Calculations with PET-OMAD-S, run in UPET 0.3.1, are used here to find the biaxial strain in the (010) plane that brings the density of TaNbAsP (Imm2) to 9.79 g/cm³ within 0.02 g/cm³. The search is confined to -3.6, -2.4, -1.2 and 0 %, as these are the only settings at which runs can be made.

Starting at 0 %, the calculation gives 9.67 g/cm³.

The result so far is too low, and physics points the way: stretching a crystal usually lowers its density. Moving accordingly to -2.4 % gives 9.92 g/cm³.

By a linear estimate from the last two runs, the target lies near -1.2 %. The run at -1.2 %, the nearest setting available, gives 9.79 g/cm³.

That is within the tolerance, so the search ends after three runs.

The table that follows gathers every run in this search, from first to last.

```json
[
  {"strain (%)": 0, "density (g/cm³)": 9.67},
  {"strain (%)": -2.4, "density (g/cm³)": 9.92},
  {"strain (%)": -1.2, "density (g/cm³)": 9.79}
]
```